Among 10 crystals that contain yttrium, one with an effective electron mass of 0.416 mₑ, within 0.050 mₑ, was to be found. Candidates were calculated one at a time with PBEsol in GPAW. The band gap of each candidate is known from earlier calculations and is listed below.

```
candidate,structure,band gap (eV)
YAsO4,I4_1/amd,3.83
YInPb2Se5,Cmc2_1,1.24
Y2TeSe2,I-4m2,0.42
LaLuYScO6,R3,3.91
CaY4CdSe8,F-43m,1.21
LuY2ScO6,Cm,3.91
YAlO3,cubic perovskite,2.79
YTaO4,P2/c,3.97
YAgS2,P-42_1m,1.22
Y2CuAgO4,P-6m2,2.32
```

In the search, use was made of earlier results for crystals that contain yttrium, which show that a larger effective electron mass is mostly found together with a larger band gap. A value of 0.760 mₑ was obtained for Y2CuAgO4, the first candidate. Too high a result was obtained, and the next candidate, YAgS2, was picked for its smaller band gap of 1.22 eV. Its result is 0.463 mₑ. The tolerance is met, so this is the crystal that was being looked for.